I ask at which pressure the lattice parameter a of Bi (Pm-3m) reaches 3.259 Å, within 0.003 Å, and answer it with PBE calculations in SIESTA 5.4.2. For this question I am restricted to runs at 0, 1, 2 and 3 GPa.

At 0 GPa the result is 3.283 Å.

Because pressure usually shortens the lattice parameters, a value that is too high tells me which side to search. I choose 2 GPa and obtain 3.240 Å.

A straight line through the last two runs reaches the target at about 1.1 GPa. The nearest setting available is 1 GPa, which gives 3.261 Å.

The result falls inside the tolerance, and I stop the search at this point.